We want to find the strain along [0001] under uniaxial stress at which the density of NbVBC (R3m) reaches 6.510 g/cm³, within 0.005 g/cm³. We answer this with calculations using PET-MAD-S 1.6 in UPET 0.3.1. Only the following settings are possible for the runs: 0, +1, +2 and +3 %.

The first run is at +1 %. It gives 6.477 g/cm³. The value so far is too low. We know that stretching a crystal usually lowers its density. So the next run used 0 %. It gave 6.507 g/cm³. This is within the tolerance of the target, so the search ends.